Determination of the share of Ge replaced by Si at which Ge (diamond) attains a specified mean nearest-neighbour distance

For Ge (diamond), the share of Ge replaced by Si is to be found at which the mean nearest-neighbour distance equals 2.42 Å within 0.01 Å. Runs are made with PBEsol in VASP 6.6.1. Runs are limited to the following settings: 0, 25, 50, 87.5 and 100 %.

At 87.5 %, a value of 2.36 Å is obtained.
This is too low. Since one run does not show which direction to take, a second run is made at 50 %, giving 2.40 Å.
A linear estimate from the last two results places the target near 31 %. The closest setting available is 25 %, which yields 2.42 Å.
With this result inside the tolerance, the search is complete after three runs.